The aim is to find the biaxial strain in the (0001) plane at which the in-plane stress of ZrTa3Nb4N8 (P3m1) comes to 4.19 GPa, within 0.60 GPa. Calculations with PET-MAD-S 1.6 in UPET are used for this. Runs may be made at -1, -0.5, +0.5 and +1 %. No other settings are possible.

At -1 %, the first calculation yields -6.70 GPa.

As more stretching needs more tensile stress, and the present result is too low, the setting -0.5 % lies on the appropriate side. Its run gives -3.22 GPa.

The last two runs, joined by a straight line, point to about +0.56 %. At +0.5 %, the nearest setting available, the result is 3.00 GPa.

The last step went the right way but not far enough, so the next run is at +1 %. It gives 5.91 GPa.

Neither +0.5 % nor +1 % gives a result within the tolerance, although the target of 4.19 GPa lies between them and no setting exists between the two. Of these, +0.5 % is closer, with 3.00 GPa. By a straight line between the two results, the target would be reached at about +0.70 %.